The task is to find, among 11 films with (100) faces, a crystal whose work function is 3.779 eV within 0.060 eV. We use PBEsol in the unnamed code and calculate one candidate after the other.

Earlier calculations give the mean nearest-neighbour distance of each candidate, listed in the table below.

| candidate | crystal structure | film | mean nearest-neighbour distance (Å) |
|---|---|---|---|
| Hf2TiN3(100) | P2_1/m | 16.2 Å | 2.1247 |
| ZrTa5Nb(100) | – | 10 Å, Zr at the surface | 2.7809 |
| Ir2Ru5B14(100) | – | 10 Å, Ir at the surface | 1.8956 |
| ThOsSi3(100) | I4mm | 8.4 Å | 2.4964 |
| RuB2(100) | – | 10 Å, Ru at the surface | 1.8960 |
| Ni2PtRu3(100) | Pmma | 7.4 Å | 2.4762 |
| Ca2CuCl2O2(100) | I4/mmm | 5.7 Å | 2.2836 |
| HfTa5Nb(100) | – | 10 Å, Hf at the surface | 2.7834 |
| ThPt2B2C(100) | I4/mmm | 3.8 Å | 1.8736 |
| Nb8Sn(100) | I4/mmm | 9.8 Å | 2.7189 |
| LaCeMg4Zn4(100) | – | 9 Å, Ce at the surface | 2.7108 |

We pick candidates with one trend in mind. In earlier results for films with (100) faces, a larger mean nearest-neighbour distance mostly came with a smaller work function.

For Ni2PtRu3(100), our first candidate, the calculation gives 5.202 eV. That is too high, so the next candidate should have a larger mean nearest-neighbour distance: HfTa5Nb(100), with 2.7834 Å. It gives 3.748 eV. That meets the target of 3.779 eV within the tolerance, so this is the crystal we wanted.